**The volume per atom of In3Ni2Au (Cmmm) as a function of strain along [010] under uniaxial stress**

At which strain along [010] under uniaxial stress does the volume per atom of In3Ni2Au (Cmmm) come to 19.32 Å³, within 0.01 Å³? I answered this with PBE calculations in VASP 6.6.1. The available settings are -1, 0, +1 and +2 %. No runs are possible between or beyond these values.

I began with a run at 0 % and got 19.39 Å³.
The value so far is too high. Since stretching a crystal usually gives it more volume, I moved to -1 %, which gave 19.32 Å³.
Since this lies within the tolerance, no further runs were needed. The search took two runs in total.